To find which of 14 sheets that contain selenium has an electron affinity of 3.789 eV within 0.070 eV, we run r2SCAN+D3(BJ) calculations in the unnamed code, one candidate at a time.

Each candidate's mean nearest-neighbour distance has been calculated before, and the values are gathered here.

```
candidate                      form  mean nearest-neighbour distance (Å)
Ga3InSe4                   2 layers                                 2.47
MoTeSe                     2 layers                                 2.60
HfTiSe4                single layer                                 2.59
MgPSe3                 single layer                                 2.30
As2Se3                     2 layers                                 2.40
WMoSe2S2               single layer                                 2.44
Bi2TeSe2                   3 layers                                 2.94
Ga2SeS                 single layer                                 2.36
In2SeS                     2 layers                                 2.58
AsSe2                  single layer                                 2.37
Zr2Hf3SeS9                 2 layers                                 2.55
BiSbTeSe2   turned 180°, Se over Se                                 2.90
Sb4Se3S3               single layer                                 2.72
Hf3SnSe2S6             single layer                                 2.57
```

The choice is guided by earlier results for sheets that contain selenium: those whose mean nearest-neighbour distance is larger mostly have an electron affinity that is larger. The search opens with Sb4Se3S3, and its electron affinity is 4.907 eV. The last result is too high, which points to a crystal with a smaller mean nearest-neighbour distance. For WMoSe2S2, with 2.44 Å, we get 4.053 eV. The last two results, joined by a straight line, suggest a mean nearest-neighbour distance of about 2.35 Å. The closest remaining match is Ga2SeS, with 2.36 Å, giving 3.619 eV. A straight line through the last two results puts the target at a mean nearest-neighbour distance of about 2.39 Å. Of the remaining candidates, As2Se3 (2.40 Å) comes closest, and it gives 3.772 eV. It therefore matches the target of 3.789 eV, and the search is complete.